# What pressure gives CoCuAg (Imm2) the volume per atom we are after

To find the pressure at which CoCuAg (Imm2) has a volume per atom of 13.68 Å³ (within 0.03 Å³), I did a series of EAM runs with LAMMPS. I should mention that I'm limited to 0, 1.5, 3 and 6 GPa, and runs at any other setting aren't possible.

The first run, at 1.5 GPa, gave 13.53 Å³.

So far the value had come out too low. As pressure lowers the volume per atom, the sensible next step was 0 GPa, and that run gave 13.68 Å³.

That falls within the tolerance, so no further runs were needed.